The study seeks the pressure at which Hf3Ti3N4 (R32) has a density of 9.95 g/cm³, within 0.03 g/cm³. We run r2SCAN in VASP to find it. Runs are available at 0, 4, 8 and 16 GPa and at no other setting.

The search begins at 8 GPa, which gives 10.08 g/cm³. The value so far is too high. Since pressure raises the density, the search moves to 0 GPa, which gives 9.76 g/cm³.

A straight line through the last two runs reaches the target at about 4.7 GPa. The nearest available setting, 4 GPa, gives 9.93 g/cm³. The result lies within the tolerance, which ends the search after three runs.

All runs described so far appear below, listed in the order of execution.

\begin{tabular}{lr}
\hline
pressure (GPa) & density (g/cm³) \\
\hline
8 & 10.08 \\
0 & 9.76 \\
4 & 9.93 \\
\hline
\end{tabular}